With PBEsol+D3(BJ) in GPAW 26.7.0, 14 crystals that contain silicon are calculated one at a time until a minimum direct gap within 0.200 eV of 4.766 eV is found. Geometries were taken from a prior relaxation with PBEsol. Below is the known mean atomic mass of every candidate.

| candidate | structure | mean atomic mass (u) |
|---|---|---|
| ZnSiP2 | I-42d | 38.85 |
| SiGeSn2O8 | Cmmm | 38.84 |
| MgSiO3 | Cm | 20.08 |
| SiGeO4 | C2/m | 27.45 |
| LiSiBO4 | I-4 | 15.69 |
| ZnSiO3 | Cm | 28.29 |
| ZnSiN2 | Pna2_1 | 30.37 |
| SiO2 | P6_222 | 20.03 |
| Si3SnO8 | P2/m | 27.58 |
| Si2PbC3 | P6_3mc | 49.90 |
| SiGeSn2O8 | Cmm2 | 38.84 |
| MgSiSeC | R3m | 35.84 |
| SiS2 | I-42d | 30.74 |
| Si3Ge3N8 | Cc | 29.59 |

Within crystals that contain silicon, the mean atomic mass and the minimum direct gap have so far tended to move in opposite directions, those with a higher mean atomic mass mostly having a smaller minimum direct gap. This informs the selection.

First to be calculated is SiGeSn2O8 (Cmmm), with 1.167 eV. Since the value lies below the target, MgSiO3 is chosen for its lower mean atomic mass of 20.08 u. Its result is 1.682 eV. Below target. Next: LiSiBO4, lower mean atomic mass (15.69 u). Result: 7.008 eV. Joining the two latest results by a straight line places the target near a mean atomic mass of 17.54 u. SiO2, with 20.03 u, is the nearest remaining candidate and yields 5.980 eV. No crystal was found to meet the target of 4.766 eV. According to the rule governing the search and the values obtained so far, the required mean atomic mass lies between 20.03 u and 20.08 u, and none of the untried candidates lies within that span. Closest recorded value: 5.980 eV, for SiO2.